### Matching a target formation energy within crystals of four elements

Which of 13 crystals of four elements has a formation energy of -1.652 eV/atom, within 0.080 eV/atom? The formation energy is calculated for one candidate at a time with PBE in SIESTA.

Earlier calculations provide the volume per atom for all candidates, shown in the table.

```
candidate,structure,volume per atom (Å³)
CaZnW2O8,P2,12.5
SiGeSnO6,P2,17.7
AlGa4SbAs4,R3m,25.3
TaVCN,P4/mmm,10.1
Hf2Ti4CN,P-3m1,15.2
ZrHf2Ti2N5,Cm,11.1
Mg2BiSbN4,I-4m2,13.1
Ta2NbWO8,P-1,11.8
CuHgPb2O4,P4/mmm,17.3
Li4Cu2GeSb,P-4m2,14.8
La3ScSi4Ge4,C222,22.3
Ti3VSi2Ge2,Pm,15.3
MgTi2ZnO6,Cm,12.0
```

In earlier results for crystals of four elements, volume per atom and formation energy have mostly risen together, a larger volume per atom going with a higher formation energy. This helps decide which candidate to try.

Starting with AlGa4SbAs4, the formation energy comes out at -0.331 eV/atom. The result is above the target. The next candidate, SiGeSnO6, has a smaller volume per atom of 17.7 Å³ and gives -1.649 eV/atom. This is the crystal the search was looking for, found after two runs.